Which biaxial strain in the (10-10) plane brings the density of ZnCd5Se3S3 (P3m1) to 5.15 g/cm³, within 0.01 g/cm³? r2SCAN calculations in VASP 6.6.1 are made at several settings to find out. The available settings are limited to -2.25, -1.5, -0.75 and 0 %.

At 0 %, the first result is 5.09 g/cm³.

So far the value was too low. The next setting, −1.5 %, lies on the side indicated by the fact that stretching a crystal usually lowers its density. Its result was 5.15 g/cm³. This is within the tolerance. The search ends after two runs.